At which biaxial strain in the (001) plane does the volume per atom of ZrHf4C2N3 (Imm2) come to 12.226 Å³, within 0.020 Å³? I answered this with MACE-MPA-0 calculations in MACE. Runs can be done at -1, -0.5, 0, +0.5 and +1 % and at no other setting.

I started at 0 %, which gave 12.071 Å³.

The value so far is too low. Since stretching a crystal usually gives it more volume, I moved to +1 %, which gave 12.239 Å³.

Since this lies within the tolerance, no further runs were needed. The search took two runs in total.

Interpolating between the runs, I estimate that exactly 12.226 Å³ would be reached at about +0.923 %.